Question: at what biaxial strain in the (11-20) plane is the volume per atom of Al2Ga3InAs6 (P3m1) equal to 23.161 Å³, within 0.030 Å³? Method: GFN1-xTB calculations with tblite 0.8.0. The choice is limited to -1, -0.5, 0, +0.5 and +1 %, the only settings at which runs can be made.

Start with 0 %: the result is 23.451 Å³. Because stretching a crystal usually gives it more volume, a value that is too high points to −0.5 %. That run gives 23.297 Å³. A straight line through the last two runs reaches the target at about −0.94 %. The nearest available setting is −1 %, which gives 23.163 Å³. This meets the target within the tolerance, and the search ends.